Finding a crystal with a given ionisation energy among films that contain calcium

Here is a search problem. Which of these 14 films that contain calcium has an ionisation energy of 7.28 eV to within 0.20 eV? We answer it with VASP at the PBEsol level, one candidate after another. From earlier calculations we already know the mean nearest-neighbour distance of every candidate:

```
candidate          crystal structure                    film  mean nearest-neighbour distance (Å)
Ca3Cl2F4(111)                      –  9 Å, Cl at the surface                               2.4198
CaMg2Bi2(11-20)                P-3m1                   4.7 Å                               2.9392
CaZn2SbAs(11-20)                P3m1                   6.4 Å                               2.6073
CaMgO4(001)                   P2_1/c                   7.7 Å                               1.7243
CaZrNi2Sb2(11-20)                R3m                   4.3 Å                               2.4852
CaMgC2N4(010)                   C2/m                   6.9 Å                               1.4811
CaMgS2(11-20)                   R-3m                   3.8 Å                               2.4593
CaZn2P2(10-11)                 P-3m1                  12.3 Å                               2.4629
CaCuSb(11-20)               P6_3/mmc                   6.6 Å                               2.6856
CaLiAlF6(11-20)                 P312                   5.0 Å                               1.7963
Ca2SnO4(010)                    Pbam                   4.8 Å                               2.1019
Ca2PbO4(010)                    Pbam                   4.9 Å                               2.1743
CaSb2O6(11-20)                 P-31m                   5.3 Å                               1.9646
CaV2O6(110)                     C2/m                   3.4 Å                               1.7519
```

Earlier results for films that contain calcium show that those with a larger mean nearest-neighbour distance mostly have a lower ionisation energy. We use this to guide the choice.

The first candidate is CaLiAlF6(11-20). Its ionisation energy comes out as 8.36 eV. That's above the target. Next is Ca2SnO4(010), whose mean nearest-neighbour distance is larger at 2.1019 Å, and it gives 4.78 eV. A linear estimate from the last two results suggests a mean nearest-neighbour distance of roughly 1.8885 Å. We take CaSb2O6(11-20), whose mean nearest-neighbour distance of 1.9646 Å is nearest, and get 7.29 eV. This crystal meets the target, and we have found it after three runs.